The target is a strain normal to the plane of −0.4 % for MgO (rock salt), with a tolerance of 0.1 %. The biaxial strain in the (001) plane is varied, and each setting is calculated with PBEsol+D3(BJ) in GPAW. Only the values -1.6, -0.8, +0.8 and +1.6 % can be sampled in the calculations.

A first run at −0.8 % yields 0.4 %. The last value was too high. It is known that a crystal that is stretched in a plane usually gets thinner across it. This points to +1.6 % as the next setting. The run gave −0.8 %. The last two runs, joined by a straight line, point to about +0.80 %. At +0.8 %, the nearest available setting, the result is −0.4 %. The result is within the tolerance, so the search stops. In total we made three runs.